At which biaxial strain in the (0001) plane does the density of SiO2 (P3_221) reach 2.515 g/cm³, within 0.007 g/cm³? We answer this with WC calculations in GPAW. We can only run the calculation at the following settings: -1, 0, +1 and +2 %.

We start at -1 % and obtain 2.607 g/cm³. So far the result is too high. We know that stretching a crystal usually lowers its density, and this tells us which side to move to. The next setting is +1 %, and it gives 2.513 g/cm³. This is close enough to 2.515 g/cm³, so the search is complete after two runs. To hit 2.515 g/cm³ exactly, interpolation between the runs suggests about +0.96 %.